### Search for the biaxial strain in the (001) plane that gives Al2NiCu (P4/mmm) a target density

For Al2NiCu (P4/mmm), the biaxial strain in the (001) plane is varied until the density equals 5.91 g/cm³ within 0.01 g/cm³. All runs use PBEsol in VASP 6.6.1. Only the settings 0, +1.2, +2.4 and +3.6 % can be used for runs.

First, 0 % is tried, giving 5.96 g/cm³. The value so far is too high. Since stretching a crystal usually lowers its density, +1.2 % was run next. It gave 5.91 g/cm³. With this, the target of 5.91 g/cm³ is matched within the tolerance. The search ends here.